Using PBE in VASP, we search for the strain along [100] under uniaxial stress at which the uniaxial stress of Si4GeSnN8 (Pm) equals -4.753 GPa within 0.500 GPa. The available settings are limited to -2.4, -1.2, +1.2 and +2.4 %.

Run 1 at -1.2 % gives -2.265 GPa. So far the result is too high, and more stretching needs more tensile stress. The search therefore moves to -2.4 %, giving -4.480 GPa. That lies within tolerance of the target of -4.753 GPa. The search ends after two runs.